**Determination of the biaxial strain in the (110) plane that yields a prescribed minimum direct gap in BaSrTi2O6 (P4/mmm)**

For BaSrTi2O6 (P4/mmm), the biaxial strain in the (110) plane giving a minimum direct gap of 1.705 eV within 0.007 eV is searched for, using LDA as implemented in SIESTA 5.4.2. The geometries used here had been obtained beforehand by relaxation with PBEsol. The settings considered here are restricted to 0, +1.2, +2.4 and +3.6 %.

At 0 %, a value of 1.811 eV is obtained. The first calculation used the setting at one end of the range and gave a value above the target. The search was accordingly restricted to the remaining side, where +2.4 % yielded 1.704 eV. This lies within the tolerance, and the search was concluded after two runs.